### Selection of a crystal by density among crystals that contain nitrogen

To identify a crystal with a density of 6.751 g/cm³ (tolerance 0.300 g/cm³) among 15 crystals that contain nitrogen, candidates were calculated sequentially with PBEsol in Quantum ESPRESSO 7.5.

For all candidates the mean atomic mass is available in advance:

```
candidate	mean atomic mass (u)
GaIn2N3 (P3m1)	57
Ti2Ta2CN3 (Cm)	64
Ta2NbV3N6 (P31m)	58
B4AsP2N (Amm2)	24
ZrTi2CN2 (P3m1)	38
Ta2Nb2RuMoN6 (P-6)	69
VW2CN2 (P3m1)	76
TaVN2 (Amm2)	65
AlB3As2N2 (R3m)	30
GaInBN3 (Imm2)	40
CaBe2N2 (P-3m1)	17
Y3In2N5 (R-3m)	57
ZrHfNbN3 (P3m1)	67
Li2GeN2 (I4/mmm)	23
Sc3AlInN5 (P2/m)	35
```

For crystals that contain nitrogen, earlier results indicate that a higher mean atomic mass mostly goes with a higher density. The next candidate is chosen on this basis.

For Ta2NbV3N6, the first candidate, the calculated density is 8.262 g/cm³. Too high. Moving to a lower mean atomic mass, the next run is GaIn2N3 (mean atomic mass 57 u), with a result of 6.680 g/cm³. The crystal therefore matches the target, and no further candidates are needed.